Among 13 sheets that contain tellurium, I looked for one with an electron affinity of 4.46 eV to within 0.03 eV. The calculations were done with LDA in VASP, one candidate at a time. I should mention that the geometries were relaxed with PBE+D3(BJ) before these calculations were done. We already have the band gap of each candidate from earlier calculations. I have listed them here:

| candidate | form | band gap (eV) |
|---|---|---|
| As2Te3 | 2 layers | 0.5 |
| Sb2Te3 | single layer | 0.7 |
| Bi2Te2S | single layer | 0.9 |
| BiSb3Te6 | single layer | 0.7 |
| Bi2TeSe2 | 3 layers | 0.6 |
| HfTeS | single layer | 0.0 |
| Bi4Te5Se | 2 layers | 0.4 |
| ScSbTe3 | single layer | 0.4 |
| GaSbTeSe2 | 2 layers | 0.0 |
| GaTe | single layer | 1.4 |
| BiSbTe2Se | 3 layers | 0.3 |
| Ga2Te2ICl | 4 layers | 1.4 |
| GaInTeSe | 2 layers | 0.8 |

Earlier results for sheets that contain tellurium show that those with a larger band gap mostly have a smaller electron affinity, so I used that to guide the choice.

First came Bi2TeSe2. Its electron affinity came out at 5.13 eV.

Too high, so the search moved to a larger band gap. The next candidate, Ga2Te2ICl with 1.4 eV, gave 4.43 eV.

That matches the target of 4.46 eV within the tolerance, so this is the crystal I was looking for. It took two runs to find it.